Calculations with modified Tersoff in LAMMPS 22 Jul 2025 were used to find the biaxial strain in the (110) plane at which the volume per atom of Si (diamond) is 19.60 Å³, within 0.04 Å³. There are no runs outside -1.5, -0.75, 0, +0.75 and +1.5 %, so intermediate settings cannot be checked.

A first run at 0 % yields 20.05 Å³. The last value is too high, and stretching a crystal usually gives it more volume. The next setting is therefore -1.5 %, with a result of 19.60 Å³. That is close enough to 19.60 Å³ to be within the tolerance, so no further runs are needed.